The task here is to find, among 11 crystals of space group P3m1, a crystal whose effective electron mass is 0.20 mₑ within 0.02 mₑ. Each candidate is calculated in turn with LDA in FLEUR MaX-R8.1. These calculations start from structures relaxed with PBEsol, not with the method used for the properties themselves.

For each candidate, the band gap is already known from earlier calculations, and we list it below.

| candidate | band gap (eV) |
|---|---|
| Al3BAs2P2 | 0.588 |
| Al3InN4 | 1.452 |
| Al2InSb3 | 0.509 |
| LiInS2 | 0.523 |
| YInN2 | 0.531 |
| YScO3 | 3.579 |
| Al3As2P | 1.281 |
| Ga3As2P | 0.626 |
| YAlInN3 | 1.491 |
| InBN2 | 0.850 |
| CdSiCS | 0.518 |

For crystals of space group P3m1, earlier results indicate that the effective electron mass is mostly larger where the band gap is larger. The choice of candidates follows this trend.

The first candidate is YAlInN3. Its effective electron mass is 0.42 mₑ.

This is too high, so the next candidate should have a smaller band gap. We take Al3BAs2P2, with a band gap of 0.588 eV, and obtain 0.16 mₑ.

A linear estimate based on the last two points places the target at a band gap of roughly 0.727 eV. We therefore calculate Ga3As2P, whose band gap of 0.626 eV is closest, and obtain 0.04 mₑ.

With Ga3As2P the value moves away from the target, which shows that the band gap is not the only factor. We carry on with the search. Since the value is too low, we choose Al3As2P, which has a larger band gap of 1.281 eV. The calculation yields 0.32 mₑ.

From a straight line through the two latest results, the target should be near a band gap of 1.000 eV. The nearest candidate left is InBN2, at 0.850 eV, with a result of 0.19 mₑ.

This is close enough to the target of 0.20 mₑ, so this is the crystal we set out to find.